I used LDA (VWN) in FLEUR to find which of 9 crystals of space group P4mm reaches a band gap of 1.49 eV. The tolerance was 0.06 eV, and each run covered one candidate. The structures were not relaxed with the method used here. That step was done with PBE+D3(BJ).

Below is the mean atomic mass of each candidate, known before the search.

| candidate | mean atomic mass (u) |
|---|---|
| NaBiO2 | 65.99 |
| KBiO2 | 70.02 |
| CuBiO2 | 76.13 |
| MgPbO2 | 65.88 |
| LiBiO2 | 61.98 |
| MgSnO2 | 43.75 |
| CeBiSe2Cl2 | 96.32 |
| Fe4Te3Se | 85.64 |
| AuSbSe2 | 119.17 |

I went by a trend seen in earlier results for crystals of space group P4mm. Those with a higher mean atomic mass mostly have a smaller band gap.

NaBiO2 came first. Its band gap is 0.95 eV. The result is below the target. I moved to a crystal with a lower mean atomic mass, MgSnO2 with 43.75 u. It comes out at 1.47 eV. That settles it, after two runs in total.